Problem: find the biaxial strain in the (110) plane for which the strain normal to the plane of AlPt3 (Cu3Au type) equals 0.7 % within a tolerance of 0.1 %. Calculations use LAK in VASP. Consider only -1.6, -0.8, +0.8 and +1.6 %, since runs at any other setting are not possible here.

The run at +0.8 % returns -0.7 %. With the value too low, the next setting is chosen on the side indicated by the fact that a crystal that is stretched in a plane usually gets thinner across it. This is -0.8 %, and the result is 0.7 %. The result is within the tolerance of the target value, so no further run is needed. The search took two runs.